Finding among crystals of space group I4/mmm a crystal with a given volume per atom

Among 12 crystals of space group I4/mmm, the workflow searches for one with a volume per atom of 9.859 Å³ within 0.400 Å³. The volume per atom is obtained from r2SCAN calculations in the unnamed plane-wave code, one candidate at a time.

For all candidates, the mean atomic mass is available before the search begins. The values are as follows.

| candidate | mean atomic mass (u) |
|---|---|
| FeCo4Ni4 | 58.5 |
| Cu2Pt2TeS3 | 92.6 |
| Pd2Mo | 102.9 |
| HfRu2Si2 | 87.4 |
| LaAu2Si2 | 117.8 |
| Nb5W2 | 118.9 |
| AlCu3Pt4 | 124.7 |
| NbAl3 | 43.5 |
| MgZn4O5 | 36.6 |
| NiRu2Si6 | 47.7 |
| ZrTa2Nb2N5 | 70.9 |
| In3Sn | 115.8 |

The choice of candidates is guided by earlier results for crystals of space group I4/mmm: there, a higher mean atomic mass mostly comes with a larger volume per atom.

1. For the first candidate, LaAu2Si2, the calculation gives 19.583 Å³.
2. Since the value is too high, a candidate with a lower mean atomic mass is chosen next. This is NiRu2Si6, whose mean atomic mass is 47.7 u, and its result is 14.196 Å³.
3. To bring the value down, the next candidate should have a lower mean atomic mass. The choice is MgZn4O5, at 36.6 u, which gives 9.640 Å³.

This crystal is the one that was looked for, so the search ends here.